# Exercise: screening crystals that contain aluminium for a target volume per atom

There are 12 candidates, all of them crystals that contain aluminium. We want one with a volume per atom of 10.18 Å³, accurate to 0.50 Å³. The calculations use PBEsol+D3(BJ), run in GPAW 26.7.0.

The table below gives the known mean atomic mass of every candidate.

```
candidate  structure  mean atomic mass (u)
AlGa5P6         C222                  46.8
Al2GaAs3       I-4m2                  58.1
AlAuO2      P6_3/mmc                  64.0
Al4SbAsP2       Amm2                  45.8
Al3SbAsP        P3m1                  51.4
AlInO3           R3c                  38.0
AlHO2           Pnma                  15.0
Al2SeS        P6_3mc                  41.2
AlIn2Sb2P       P3m1                  88.5
AlCuO2      P6_3/mmc                  30.6
Al3AsP2        I-4m2                  36.3
Al3AsP2         P3m1                  36.3
```

Earlier results give us a guide for crystals that contain aluminium. The mean atomic mass and the volume per atom mostly rise together in them. So a higher mean atomic mass points to a larger volume per atom.

The first candidate is Al4SbAsP2. Its volume per atom comes out as 22.49 Å³. We are above the target. We therefore move to a lower mean atomic mass. The candidate AlHO2 has 15.0 u and gives 7.25 Å³. This is too low. So we choose a crystal with a higher mean atomic mass: AlCuO2, with 30.6 u. It gives 9.83 Å³. The tolerance is met. We have found the crystal after three runs.